## Search among crystals of 5 elements for a given formation energy

Target for this search: a formation energy of -0.6269 eV/atom, within 0.0300 eV/atom, among 12 crystals of 5 elements. The candidates are calculated one by one with PBE+D3(BJ) in GPAW. The candidates and their known values of the mean atomic mass are listed below.

```
candidate             mean atomic mass (u)
WMo3Te2Se4S2 (Pm)                       92
Al3Ga3Sb3As2P (P31m)                    70
KYScTaO6 (P4mm)                         45
Bi4Sb4Te6SeS5 (Pm)                     116
Sb4As4Te6Se5S (P-1)                     99
TaNbW2Se3S5 (Pm)                        87
Bi2Sb2TeSe3S2 (Cm)                     109
TaWMo2Se3S5 (Pm)                        79
ZrHfSn3Se5S5 (P3m1)                     79
Bi2Sb2Te3Se2S (Pm)                     123
BiSbAs2Te5Se (Cm)                      120
Bi2Sb2Te2SeS3 (Cm)                     109
```

Previous results for crystals of 5 elements point to a common tendency, namely that a higher mean atomic mass mostly accompanies a higher formation energy. This informs the choice. For ZrHfSn3Se5S5, the first candidate, the calculation gave -0.8902 eV/atom. The value lies below the target. The next calculation was for WMo3Te2Se4S2, which has a higher mean atomic mass (92 u), and the result was -0.6134 eV/atom. This identifies the crystal in question, and no further candidates were examined.